Searching among films that contain indium for a chosen electron affinity

Here we search 15 films that contain indium for an electron affinity of 3.1 eV, allowing 0.1 eV. The calculations use r2SCAN+D3(BJ) in VASP 6.6.1 and treat one candidate at a time. We take the crystal structures as relaxed earlier with r2SCAN.

For reference, we list the band gap of each candidate. These values come from earlier calculations.

```json
[
  {"candidate": "AlIn2Sb2As(010)", "crystal structure": "Imm2", "film": "19.8 Å", "band gap (eV)": 0.679},
  {"candidate": "AlInSbP(11-20)", "crystal structure": "R3m", "film": "6.4 Å", "band gap (eV)": 0.667},
  {"candidate": "AlIn2P3(010)", "crystal structure": "Cc", "film": "3.5 Å", "band gap (eV)": 2.556},
  {"candidate": "In2SbAs(11-20)", "crystal structure": "R3m", "film": "4.5 Å", "band gap (eV)": 1.557},
  {"candidate": "In2O3(100)", "crystal structure": "C2/m", "film": "5.8 Å", "band gap (eV)": 1.244},
  {"candidate": "GaInSbP(11-20)", "crystal structure": "P3m1", "film": "8.4 Å", "band gap (eV)": 1.199},
  {"candidate": "LuInO3(10-11)", "crystal structure": "R-3", "film": "9.2 Å", "band gap (eV)": 2.179},
  {"candidate": "GaIn2SbAs2(010)", "crystal structure": "Imm2", "film": "6.4 Å", "band gap (eV)": 0.478},
  {"candidate": "Al2InSb3(100)", "crystal structure": "Imm2", "film": "8.9 Å", "band gap (eV)": 1.071},
  {"candidate": "Ga3In2As4P(11-20)", "crystal structure": "R3m", "film": "8.2 Å", "band gap (eV)": 1.410},
  {"candidate": "InAs(110)", "crystal structure": "zinc blende", "film": "6.5 Å", "band gap (eV)": 0.733},
  {"candidate": "AlInP2(100)", "crystal structure": "P-4m2", "film": "18.0 Å", "band gap (eV)": 1.384},
  {"candidate": "InBSb2(11-20)", "crystal structure": "P3m1", "film": "4.0 Å", "band gap (eV)": 0.904},
  {"candidate": "Ga2InSbAs2(11-20)", "crystal structure": "P3m1", "film": "6.4 Å", "band gap (eV)": 0.554},
  {"candidate": "Al3GaIn2As3P3(010)", "crystal structure": "Cm", "film": "18.2 Å", "band gap (eV)": 1.451}
]
```

Earlier results for films that contain indium show that those with a larger band gap mostly have a smaller electron affinity. We use this to guide the choice of candidates.

Our starting candidate is In2O3(100). Its electron affinity turns out to be 5.3 eV. We are above the target, and a crystal with a larger band gap comes next: AlIn2P3(010), at 2.556 eV. Its result is 3.2 eV. Since this falls within the tolerance, this crystal is the answer, found after two runs.